Which of 12 crystals that contain germanium reaches a maximum lasting d-shell moment of 4.28 μB, within 0.10 μB, is settled by calculation. With PBEsol+DMFT in w2dynamics 1.1.5 on the bands of Quantum ESPRESSO 7.5, the candidates are treated one at a time. The structures used here are not relaxed with the present method but had been relaxed earlier with r2SCAN. The DMFT results are for the paramagnetic state at 600 K.

For each candidate, the maximum instantaneous d-shell moment is already known from previous calculations, and the table below gathers them.

| candidate | max. instantaneous moment of a d shell (μB) |
|---|---|
| NiPtGe (P4/nmm) | 1.0 |
| CaNiGe (P4/nmm) | 1.0 |
| MnCo2Ge (Heusler) | 3.6 |
| CuGeO3 (R-3) | 1.0 |
| AlNi4Ge3 (Im-3m) | 0.9 |
| Sc2Ga4FeGe2 (I4/mmm) | 1.7 |
| MnCu4HgGe2Te8 (Amm2) | 4.4 |
| V3Ge (Pm-3n) | 1.9 |
| NiPt3Si4Ge4 (P4/mmm) | 1.0 |
| NiSiGe (P4/mmm) | 1.0 |
| Ti2NbSi4Ge2 (C222) | 1.7 |
| CoSiGe (half-Heusler) | 1.3 |

Earlier results for crystals that contain germanium show that those with a larger maximum instantaneous d-shell moment mostly have a larger maximum lasting d-shell moment. This guides the choice of the next candidate. Starting with Sc2Ga4FeGe2, we find a maximum lasting d-shell moment of 0.24 μB. This is too low, so the next candidate should have a larger maximum instantaneous d-shell moment: MnCu4HgGe2Te8, with a maximum instantaneous d-shell moment of 4.4 μB. It gives 4.31 μB. This crystal is therefore the one we were looking for.